We want the strain along [1-100] under uniaxial stress at which Bi2Te2Se (R-3m) has a uniaxial stress of -0.482 GPa, to within 0.090 GPa, and we find it with LDA calculations in CP2K. Only -1.5, -0.75, +0.75 and +1.5 % are available as settings for the runs.

We start at +0.75 % and get 0.428 GPa.

Physics gives a clear hint here, since more stretching needs more tensile stress. As the value so far is too high, the next step is -0.75 %, which yields -0.437 GPa.

This is close enough to the target of -0.482 GPa, and the search stops.